The aim is a volume per atom of 16.88 Å³ for Co2NiSe4 (spinel), within 0.03 Å³. The biaxial strain in the (001) plane required is searched for with PET-OMat-S in UPET. No settings other than -3, -2, -1 and 0 % were considered in the runs.

The search is started at 0 %, which gives 17.24 Å³. It is known that stretching a crystal usually gives it more volume. As the current value is too high, −2 % is run next and gives 16.88 Å³. The target of 16.88 Å³ is met at −2 %, with 16.88 Å³, after two runs.